**Finding a wanted surface energy among films with (11-20) faces**

The aim is to find, among 10 films with (11-20) faces, a crystal whose surface energy is 0.37 J/m² within 0.04 J/m². We use MACE-MPA-0+D3(BJ) in MACE and calculate one candidate at a time. Earlier calculations give the mean nearest-neighbour distance for every candidate, as listed here.

| candidate | crystal structure | film | mean nearest-neighbour distance (Å) |
|---|---|---|---|
| Al2SbP(11-20) | P3m1 | 6.1 Å | 2.41 |
| ZnSe(11-20) | R3m | 8.0 Å | 2.41 |
| MnCdSe2(11-20) | R3m | 8.6 Å | 2.53 |
| GaIn4As5(11-20) | R3m | 6.4 Å | 2.57 |
| CdHgSeS(11-20) | P3m1 | 8.6 Å | 2.56 |
| LuGaO3(11-20) | R3c | 10.8 Å | 1.94 |
| Mg3ZnO4(11-20) | R-3m | 6.0 Å | 2.02 |
| ZrZnO3(11-20) | R3c | 5.3 Å | 1.97 |
| CdSiN2(11-20) | R3m | 9.5 Å | 1.84 |
| In5As3P2(11-20) | R3m | 4.2 Å | 2.56 |

Earlier work on films with (11-20) faces shows that their surface energies mostly fall as their mean nearest-neighbour distances grow, so the mean nearest-neighbour distance of a candidate is a fair guide to its surface energy. We start with ZnSe(11-20), which gives 0.53 J/m². Since the value is too high, we move to MnCdSe2(11-20), which has a larger mean nearest-neighbour distance (2.53 Å). The result is 0.55 J/m². The rule of thumb fails for MnCdSe2(11-20), whose result lies further from the target. So the mean nearest-neighbour distance is only part of the story, and we go on. Since the value is too high, we move to CdHgSeS(11-20), which has a larger mean nearest-neighbour distance (2.56 Å). The result is 0.34 J/m². The search ends here, since this crystal is the one sought.